Using Quantum ESPRESSO 7.5 with PBEsol, we searched for the biaxial strain in the (0001) plane that brought the mean nearest-neighbour distance of TaNbAg2O6 (R3) to 2.029 Å, within a tolerance of 0.001 Å. Only the settings 0, +1.5, +3 and +4.5 % were available for the calculations.

The first run, at 0 %, gave 2.023 Å. The next step followed from the fact that stretching a crystal usually moves its atoms apart. Given that the value so far was too low, +3 % was evaluated and produced 2.040 Å. A straight line through the last two runs reached the target at about +1.1 %. The nearest available setting, +1.5 %, gave 2.030 Å. The target of 2.029 Å was thus met within the tolerance, and no further runs were made.

For reference, the complete set of runs is tabulated below in the order of execution.

```
strain (%)	mean nearest-neighbour distance (Å)
0	2.023
3	2.040
1.5	2.030
```